Search among crystals that contain indium for a target effective electron mass

Among 13 crystals that contain indium, a crystal with an effective electron mass of 0.272 mₑ, within 0.010 mₑ, is sought. Each effective electron mass comes from a PBEsol calculation in ABINIT, done one candidate after another. Earlier calculations give the minimum direct gap for each candidate, as listed below.

```
candidate   structure  minimum direct gap (eV)
AlInP2           P3m1                    1.543
AlInO3            R-3                    2.824
ZnIn4CdO8       F-43m                    1.139
GaIn3P4           R3m                    0.481
AlGa4In3P8         Pm                    0.987
Lu2GaInO6          R3                    2.581
Sc2AlIn3N6         Pm                    1.794
AlIn2P3         I-4m2                    1.243
YAlInN3          C2/m                    1.701
Sc2GaInO6       P-3m1                    2.180
AlIn3N4          R-3m                    0.854
ScInN2          P-4m2                    1.937
Al2Ga2InN5        R3m                    1.012
```

In earlier results for crystals that contain indium, crystals with a larger minimum direct gap mostly show a larger effective electron mass, and the candidates are chosen accordingly. Starting with Al2Ga2InN5, the effective electron mass comes out as 0.185 mₑ. Too low. Next comes YAlInN3, whose minimum direct gap is larger at 1.701 eV, and it gives 0.189 mₑ. Since the result is too low, Sc2GaInO6 is chosen for its larger minimum direct gap (2.180 eV). It gives 0.290 mₑ. Drawing a straight line through the last two results points to a minimum direct gap of about 2.095 eV. ScInN2, with 1.937 eV, is nearest among those left and gives 0.268 mₑ. With the target of 0.272 mₑ met within the tolerance, this crystal is the one that was looked for.